Determination of the biaxial strain in the (0001) plane that yields a target in-plane stress in AlInSbN (R3m)

For AlInSbN (R3m), the biaxial strain in the (0001) plane is sought at which the in-plane stress comes to 1.64 GPa, with a tolerance of 0.20 GPa. The runs are MACE-MPA-0 calculations performed in MACE. Only the settings -2, -1, +1 and +2 % are accessible to the calculations.

The first run, at +1 %, gives 0.78 GPa.

The current value is too low. It is known that more stretching needs more tensile stress. The search therefore moves to +2 %, which yields 1.57 GPa.

Since this is within the tolerance, the search terminates here, having required two runs.